The task is to find which of 12 crystals of space group C2 has a Debye temperature of 380 K, within 20 K. We shall calculate the Debye temperature with PET-MAD-S 1.6 in UPET, taking one candidate after another.

From earlier calculations we already know the mean nearest-neighbour distance of each candidate:

```
candidate	mean nearest-neighbour distance (Å)
HfSi3Pb2N8	1.8099
Ga3In2As2N3	2.1072
In2Au2SeS3	2.4083
Ta3NbAs3P	2.5725
Ta3NbP4	2.5292
Sc2B3N5	1.6079
Sc3Ga2InN6	2.1760
Ta2Nb2PN3	2.2796
TaNb3P4	2.5373
Al2In2SeS5	2.4650
Cd2Si2Sb3P	2.4733
Mg10GaTl	3.0944
```

Among crystals of space group C2, a larger mean nearest-neighbour distance has mostly gone with a lower Debye temperature in earlier results, and this helps us decide what to try next.

First, Ta2Nb2PN3: the calculation gives 580 K. That is too high, so we pick a crystal with a larger mean nearest-neighbour distance: Ta3NbAs3P, whose mean nearest-neighbour distance is 2.5725 Å. It gives 385 K. This is within the tolerance, so this crystal is the one we were looking for.